The task is to find the share of Ga replaced by Al at which the density of Sc3Ga2N5 (I4/mmm) reaches 5.207 g/cm³, within 0.060 g/cm³. We answer this with r2SCAN calculations in the unnamed code. The available settings are 0, 25, 50, 75 and 100 %. Calculations at any other setting cannot be requested.

Our first setting is 25 %. The result is 5.058 g/cm³. Since the result is too low and a single point says nothing about the direction, we add a run at 75 %, which gives 4.474 g/cm³. The last step went the wrong way, so the next run is at 0 %, on the other side. It gives 5.342 g/cm³. The search ends without a setting inside the tolerance. The target of 5.207 g/cm³ falls between the results of 0 % and 25 %, two neighbouring settings, but neither lands close enough. The better of them is 0 %, at 5.342 g/cm³. Linear interpolation between the two results gives about 12 % for the target.